### Finding a match in effective electron mass among crystals of four elements

Here's a search through 11 crystals of four elements for an effective electron mass of 0.333 mₑ (tolerance 0.030 mₑ). Each effective electron mass is a PBE+D3(BJ) calculation in CP2K, done one candidate at a time. Before these calculations, the structures had been relaxed with LDA, which is another method.

These are the band gap values from earlier calculations, one per candidate:

\begin{tabular}{lrr}
\hline
candidate & structure & band gap (eV) \\
\hline
Al4Cd2Se5S3 & Cm & 1.743 \\
Zn4SiGe3N8 & P1 & 2.526 \\
Zn4Si3GeN8 & P1 & 3.319 \\
Al4Cd2Se3S5 & Cm & 1.875 \\
Sr2CuBrO2 & R-3m & 2.650 \\
La2AlGaO6 & R-3 & 4.383 \\
AlIn3As3P & R3m & 0.429 \\
AlGa2InO6 & R3 & 2.883 \\
Ba2CuBrO2 & R-3m & 2.341 \\
Zn2SiGeN4 & Pc & 2.930 \\
NaAg2SbS4 & I-42m & 0.615 \\
\hline
\end{tabular}

For crystals of four elements, earlier results suggest that those with a larger band gap mostly have a larger effective electron mass too. That helps narrow down which candidate to try.

The first candidate is Zn4SiGe3N8, and its effective electron mass comes out at 0.238 mₑ. That's too low, so next is a crystal with a larger band gap: AlGa2InO6, at 2.883 eV. It gives 0.260 mₑ. A straight-line fit to the last two points suggests a band gap of about 4.068 eV. That makes La2AlGaO6 (4.383 eV) the best remaining pick, and it comes out at 0.920 mₑ. The linear estimate from the last two results is a band gap of about 3.049 eV. Zn2SiGeN4 comes closest among those left, with 2.930 eV, and gives 0.275 mₑ. From the last two results, a linear estimate gives a band gap of about 3.061 eV. Of the remaining crystals, Zn4Si3GeN8 is nearest with 3.319 eV. Its result is 0.312 mₑ. This crystal fits 0.333 mₑ, which means the search is over after five runs.